The question is which of 10 crystals of two elements has a degree of spin polarisation near the Fermi level of 102.00 %, within 4.00 %. The degree of spin polarisation near the Fermi level is calculated with HSEsol in the unnamed code, for one candidate at a time. The following table gives the mean atomic mass of every candidate. This property is known in advance.

```
candidate   structure  mean atomic mass (u)
ZrCo        CsCl type                    75
CoW              R-3m                   121
VO2            rutile                    28
VCo         CsCl type                    55
CoW         CsCl type                   121
MnCo        CsCl type                    57
Co3Pt      Cu3Au type                    93
Fe3Pt      Cu3Au type                    91
CoSi        CsCl type                    44
CrS         NiAs type                    42
```

For crystals of two elements, a higher mean atomic mass mostly goes with a lower degree of spin polarisation near the Fermi level. The search uses this as a guide.

The search starts with Co3Pt. It gives 60.51 %. This is too low. So the next candidate should have a lower mean atomic mass. It is VCo, with a mean atomic mass of 55 u. It gives 58.19 %. Against the rule of thumb, VCo moved the result away from the target. So the mean atomic mass is only a rough guide. The search goes on. Since the value lies below the target, we choose VO2 for its lower mean atomic mass, 28 u. Its result is 100.00 %. That matches the target. No further crystal needs to be checked.